This memo records a search for the pressure at which WMoS4 (Pmma) reaches a mean nearest-neighbour distance of 2.393 Å, give or take 0.001 Å. All runs use r2SCAN+rVV10 in the unnamed code. The settings open to me are 0, 1, 2, 3 and 4 GPa. Nothing in between can be run.

Starting point: 1 GPa, with a result of 2.399 Å. The value so far is too high. Since pressure usually brings the atoms closer together, I moved to 2 GPa, which gave 2.396 Å.

A straight line through the last two runs reaches the target at about 3.0 GPa. The nearest available setting is 3 GPa, which gives 2.393 Å. This value is acceptable, and I stopped the search.